**Finding the biaxial strain in the (10-10) plane that gives Te (P3_121) a chosen volume per atom**

For Te (P3_121), the aim is a volume per atom of 32.00 Å³, within 0.02 Å³. The biaxial strain in the (10-10) plane is varied, and each setting is calculated with PBE+D3(BJ) in GPAW 26.7.0. Runs can be carried out at 0, +0.5, +1 and +1.5 %, and at no other setting.

A first run at 0 % gives 31.73 Å³. The value so far is too low. It is known that stretching a crystal usually gives it more volume. The next run therefore uses +1 %, which gives 31.99 Å³. The run at +1 % meets the target with a value of 31.99 Å³. This required two runs in total.